**Target in-plane stress of YN (rock salt): scan over biaxial strain in the (001) plane**

Calculations with r2SCAN in GPAW 26.7.0 were run for YN (rock salt) to find the biaxial strain in the (001) plane giving an in-plane stress of 2.6 GPa, within 0.6 GPa. Calculations were possible only at -1.6, -0.8, +0.8 and +1.6 %, so the search was restricted to these settings.

A first run was made at -1.6 %. It gave -6.7 GPa. Because more stretching needs more tensile stress, a value that was too low pointed towards +0.8 %. The run at +0.8 % gave 2.9 GPa.

That result was close enough to 2.6 GPa, so the search stopped after two runs. Interpolating between the runs, exactly 2.6 GPa would have been reached at about +0.725 %.